Calculations with PET-MAD-S 1.6 in UPET 0.3.1 were used to find the pressure at which LuNbO4 (P-4m2) has a density of 8.532 g/cm³, within 0.040 g/cm³. Calculations are restricted to the settings 0, 5, 10, 15 and 20 GPa, and no others can be run.

The first run, at 0 GPa, gave 8.324 g/cm³.

The run so far gave a value that is too low, and pressure raises the density. This points towards 5 GPa, which was run next and gave 8.544 g/cm³.

This lies within the tolerance, and the search was stopped after two runs.

From interpolation between the runs, about 4.73 GPa would be needed for exactly 8.532 g/cm³.